Which of 9 crystals of space group P6_3/mmc that contain gallium has a maximum zone-centre phonon frequency without LO shift of 254.64 cm⁻¹, within 20.00 cm⁻¹? This is answered by calculating the maximum zone-centre phonon frequency without LO shift of one candidate at a time, with PET-MAD-S 1.6 in UPET 0.3.1. The table below lists the mean atomic mass of each candidate, which was known before the search began.

```
candidate  mean atomic mass (u)
GaCuO2                     41.3
GaInS3                     56.1
Sc2Ga                      53.2
GaInO3                     46.5
GaMo2                      87.2
Ga2Mo                      78.5
GaHgO2                     75.6
Li2MgGa                    27.0
GaInSe3                    84.3
```

Within crystals of space group P6_3/mmc that contain gallium, previous results show an opposite trend between the two properties: as the mean atomic mass increases, the maximum zone-centre phonon frequency without LO shift mostly decreases. The next candidate is chosen with this in mind.

1. For the first candidate, GaInO3, the calculation gives 672.59 cm⁻¹.
2. Too high, so the next choice is GaInSe3, whose mean atomic mass is higher (84.3 u). The result is 263.99 cm⁻¹.

It matches the target of 254.64 cm⁻¹, so the search ends here.